The task is to find the thickness of a film with (11-20) faces at which CaAlSi (P-6m2) has a density of states near the Fermi level of 0.487 states/eV per atom, to within 0.005 states/eV per atom. Calculations with r2SCAN, run in GPAW 26.7.0, are used for this. Structural relaxation preceded the calculations and was done with PBE. Runs can be carried out at 4.2, 6.3, 8.4 and 10.5 Å, and at no other setting.

The search starts at 8.4 Å. The result there is 0.475 states/eV per atom. The value is below the target. Since a single point gives no direction, a second run follows at 6.3 Å. It gives 0.488 states/eV per atom. The result lies within the tolerance of the target value, and the search stops after two runs.